The task is to find, among 16 crystals of space group C2/m that contain copper, a crystal with a mean nearest-neighbour distance of 2.519 Å give or take 0.030 Å. We work through the candidates one by one, using PET-MAD-S 1.6 in UPET. The mean atomic mass of the candidates is already available and is listed here.

| candidate | mean atomic mass (u) |
|---|---|
| Cu2Pt | 107 |
| AlCu | 45 |
| CuAu3Sn4 | 141 |
| Ni2Cu3 | 62 |
| Al2CuRh | 55 |
| CuAu | 130 |
| Al6CuRu2 | 48 |
| RbCu3S2 | 57 |
| CuPt | 129 |
| MgTiCu2O4 | 33 |
| CdCu2SnO4 | 53 |
| GaCo2CuO4 | 39 |
| NiCu5 | 63 |
| Cu3AuSn4 | 108 |
| NaCu3S2 | 46 |
| Sr4CoCuN4 | 53 |

We can use what earlier results tell us about crystals of space group C2/m that contain copper. In these, the ones with a higher mean atomic mass mostly also have a larger mean nearest-neighbour distance, and this steers the search.

The first candidate is RbCu3S2, and its mean nearest-neighbour distance comes out at 2.446 Å. We are too low, which points to a crystal with a higher mean atomic mass. With 62 u, Ni2Cu3 fits, and it gives 2.459 Å. The value lies below the target, so we turn to NiCu5, whose mean atomic mass of 63 u is higher. It comes out at 2.506 Å. So this crystal is the one we were searching for, and we can stop here.